I looked for the share of Ti replaced by Hf at which the lattice parameter a of Ti3NiSi4 (Pm) hits 5.050 Å (tolerance 0.007 Å), using PBEsol in VASP. Runs are only available at 0, 33.3, 66.7 and 100 %.

At 0 % the result is 4.940 Å.

33.3 % comes next, because the first run sat at the limit of the settings and fell short, leaving only one side. It gives 4.945 Å.

Correct direction, too small a step. Next run at 66.7 %: 5.054 Å.

That is within the tolerance, so the search stops here.

An interpolation between the runs puts exactly 5.050 Å at about 65.5 %.